The aim was to find the pressure for which the density of WMoO6 (Cmmm) equals 5.07 g/cm³ within 0.02 g/cm³. All runs used PET-OMat-S in UPET. Calculations are available only at the following settings: 0, 5, 10 and 15 GPa.

An initial calculation at 10 GPa yields 5.36 g/cm³. Because pressure raises the density, a value that is too high indicates on which side the target lies. The next run was therefore made at 5 GPa and yielded 5.21 g/cm³.

Drawing a straight line through the two most recent runs gives an estimate of about 0.3 GPa. The nearest setting available is 0 GPa, which yields 5.06 g/cm³. This lies within the tolerance of the target value, and the search therefore stops here.